This report tracks a search: we vary the pressure for Cu3Pt (Cu3Au type) until its mean nearest-neighbour distance reaches 2.5660 Å within 0.0030 Å, calculating with PET-OMAD-S in UPET. We restrict the search to 0, 3, 6, 9 and 12 GPa, since the setup allows runs at these settings only.

The first result is 2.5924 Å, at 0 GPa.

The last run leaves the value too high. It is known that pressure usually brings the atoms closer together. Accordingly, the next run takes 6 GPa, giving 2.5653 Å.

The result matches 2.5660 Å within the tolerance, and the search stops after two runs.

If we interpolate between the runs, exactly 2.5660 Å falls at about 5.85 GPa.